## Setting the density of HfS3 (P2_1/m) by variation of strain along [100] under uniaxial stress

The aim is to find the strain along [100] under uniaxial stress that brings the density of HfS3 (P2_1/m) to 5.699 g/cm³, within a tolerance of 0.010 g/cm³. The calculations are carried out with rev-vdW-DF2 in VASP 6.6.1. The accessible settings are limited to -3, -1.5, 0, +1.5 and +3 %, and the answer is therefore confined to these values.

The first run, at 0 %, gave 5.637 g/cm³. The present result is too low, and because stretching a crystal usually lowers its density, the appropriate side of the range is clear. The next run, at −3 %, returned 5.760 g/cm³. According to a linear estimate based on the last two runs, the target lies at about −1.5 %. The nearest possible setting is −1.5 %, and it gave 5.698 g/cm³. The result agrees with the target of 5.699 g/cm³ within the tolerance, so no further runs are needed. The search took three runs.